**Target transverse strain of Ba3BPO7 (P6_3mc): scan over strain along [0001] under uniaxial stress**

The aim was to find the strain along [0001] under uniaxial stress at which the transverse strain of Ba3BPO7 (P6_3mc) reached -0.16 %, within 0.03 %. This was answered with r2SCAN calculations in VASP. Only the settings -1.5, -0.75, +0.75 and +1.5 % were available for the runs.

The run at -0.75 % came first and gave 0.17 %. The result up to this point was too high, and a crystal that is stretched in one direction usually shrinks across it. The search therefore went on with +1.5 %, which gave -0.32 %. From the last two runs, a linear estimate pointed to about +0.77 %. At +0.75 %, the nearest setting available, the result was -0.16 %. With this the target was reached within the tolerance. The search took three runs in total.